Which of 8 crystals of space group P3m1 that contain nitrogen has a density of 7.067 g/cm³, within 0.100 g/cm³? The density is calculated with LDA in GPAW, one candidate at a time.

The following table gives the known mean atomic mass of each candidate.

| candidate | mean atomic mass (u) |
|---|---|
| Al2GaInN4 | 36.82 |
| InBPN | 42.65 |
| GaAl3N4 | 25.84 |
| YScAlN3 | 33.81 |
| NbVCN | 42.47 |
| GaBAsN | 42.37 |
| AlBPN | 20.69 |
| GaBPN | 31.38 |

Among crystals of space group P3m1 that contain nitrogen, those with a higher mean atomic mass have mostly had a higher density in earlier results, and the search uses this. For YScAlN3, the first candidate, the density is 5.138 g/cm³. The result lies below the target, so NbVCN is tried next, as its mean atomic mass is higher (42.47 u). It gives 7.488 g/cm³. Drawing a straight line through the two most recent results points to a mean atomic mass of roughly 40.92 u. Among the candidates left, GaBAsN lies closest, at 42.37 u, and its calculation returned 5.177 g/cm³. The search found no match. By the results and the search rule, the wanted crystal should have a mean atomic mass from 42.37 u to 42.47 u, and no untried candidate lies in that range. The closest result was 7.488 g/cm³, for NbVCN.